This section follows a search for the pressure that gives LaScO3 (R-3c) a mean nearest-neighbour distance of 2.117 Å, within 0.001 Å, the mean nearest-neighbour distance being calculated with PBEsol in SIESTA. At our disposal are runs at the settings 0, 2, 4 and 6 GPa and at no others, and it is within this set that the answer has to be found.

A first calculation at 0 GPa yields 2.132 Å. It is known that pressure usually brings the atoms closer together. With the current value too high, this fixes the side on which the search must continue, and the run with 2 GPa returned 2.125 Å.

The last two runs, joined by a straight line, suggest that the target is reached at about 4.3 GPa. We therefore take 4 GPa, the nearest setting, and obtain 2.117 Å. The value is within the tolerance, so the search stops at this point.